Screening crystals that contain titanium for a target mean nearest-neighbour distance

This search covers 12 crystals that contain titanium. The target is a mean nearest-neighbour distance of 2.69 Å, within 0.04 Å. MACE-MPA-0 calculations in MACE 0.3.16 are run for one candidate at a time.

Each candidate's mean atomic mass is already known. The table below shows these values.

| candidate | mean atomic mass (u) |
|---|---|
| ZrTiNb2O8 (Pm) | 37.74 |
| Mg2HfTiO6 (R3m) | 37.10 |
| TiNb3 (Fm-3m) | 81.65 |
| TiTl2As2S6 (P-3) | 72.62 |
| Ti3Al4Co3Cu2 (C222) | 46.28 |
| Ti4Ni3IrSi4 (Pm) | 56.01 |
| Ba2CaTi3O9 (Cmmm) | 40.16 |
| TiHgB2O6 (R-3) | 36.61 |
| Ti3Pt3Si2Ge (P-6) | 95.29 |
| HfTiGeO6 (P3m1) | 43.89 |
| BaCaHfTiO6 (I-4) | 49.98 |
| ZrTiGe4O12 (C2) | 34.53 |

Earlier results indicate a rule for crystals that contain titanium. Those with a higher mean atomic mass mostly show a larger mean nearest-neighbour distance. The search relies on this rule.

First, BaCaHfTiO6 is calculated. The result is 2.13 Å.

The result falls short of the target. So we choose TiTl2As2S6, whose mean atomic mass is higher at 72.62 u. Its result is 2.47 Å.

From a linear estimate through the last two points, the target lies at a mean atomic mass of about 87.27 u. TiNb3, at 81.65 u, comes closest and returns 2.86 Å.

The search does not find the wanted crystal. Its mean atomic mass is expected between 72.62 u and 81.65 u, according to the results and the guiding rule. No untried candidate has a mean atomic mass in that interval. The best result so far belongs to TiNb3, with 2.86 Å. This conclusion rests on three runs in total.